## Which of the films with (010) faces that contain arsenic has the wanted electron affinity

Goal: find, among 12 films with (010) faces that contain arsenic, a crystal whose electron affinity is 3.787 eV within 0.030 eV. Calculations use HSE06@PBE in GPAW, one candidate at a time. Relaxation of the structures was done separately, with PBEsol, ahead of these runs.

Known band gaps of the candidates, taken from earlier calculations:

```
candidate          crystal structure    film  band gap (eV)
AlGa4InAs6(010)                   Cm  18.2 Å            1.4
Al2AsP(010)                   Pmc2_1  20.4 Å            2.1
AlGa3As2P2(010)                   Cm   3.9 Å            2.5
Ga5As3P2(010)                     Cm   7.9 Å            1.7
AlGa4InAs2P4(010)                 Cm  11.9 Å            1.5
AlGaIn2As4(010)                   Cm   4.2 Å            2.2
Al2InAsP2(010)                  Imm2  12.0 Å            1.4
Al6SbAsP4(010)                    Cm  17.9 Å            1.2
Ga2InAsP2(010)                  Imm2  18.0 Å            1.2
Al3Ga2As3P2(010)                  Cm   5.9 Å            1.0
AlGa3SbAs3(010)                   Cm   8.2 Å            1.5
Ga3SbAs2(010)                   Imm2  18.6 Å            1.1
```

Among films with (010) faces that contain arsenic, a larger band gap has mostly gone with a smaller electron affinity in earlier results, so the choice is made with that in mind.

The search starts with AlGa4InAs2P4(010), whose electron affinity comes out at 4.128 eV.

Above target, so the next pick is Al2AsP(010), whose band gap, 2.1 eV, is larger. Result: 3.697 eV.

Too low. Next is Ga5As3P2(010), which has a smaller band gap (1.7 eV), giving 3.782 eV.

Found it. This crystal meets the tolerance after three runs.